### Searching over biaxial strain in the (001) plane for a target density in TaVSi4 (P2)

Here we search for one setting. What biaxial strain in the (001) plane brings the density of TaVSi4 (P2) to 6.771 g/cm³? We accept any result within 0.020 g/cm³. The runs use UPET with PET-MAD-S 1.6. Our choice is limited to 0, +1, +2 and +3 %. Any other setting is outside what we can compute.

We start at 0 %. The result is 7.126 g/cm³. So far the value is too high. Since stretching a crystal usually lowers its density, the search moves to +1 %. That run gives 7.010 g/cm³.

From a straight line through the last two results, we expect the target near +3.1 %. The nearest setting on offer is +3 %. There we get 6.782 g/cm³. This is close enough to the target of 6.771 g/cm³. We stop here.